Adjusting the strain along [110] under uniaxial stress to reach a target mean nearest-neighbour distance in BaSrScNbO6 (P4/nmm)

Here we search for the strain along [110] under uniaxial stress that gives BaSrScNbO6 (P4/nmm) a mean nearest-neighbour distance of 2.1450 Å, to within 0.0010 Å. The calculations are done with PBE, using VASP. The settings available to us are limited to -3.6, -2.4, -1.2 and 0 %, so the search has to stay within these values.

As a starting point we choose 0 %, and the calculation gives 2.1692 Å. Let us use what we know from physics. The current value is too high, and stretching a crystal usually moves its atoms apart. That points us toward -2.4 %, and the calculation gives 2.1530 Å. The last two runs define a straight line, and that line reaches the target near -3.6 %. The closest setting on offer is -3.6 %. It gives 2.1452 Å. This is close enough to the target of 2.1450 Å, so the search ends after three runs.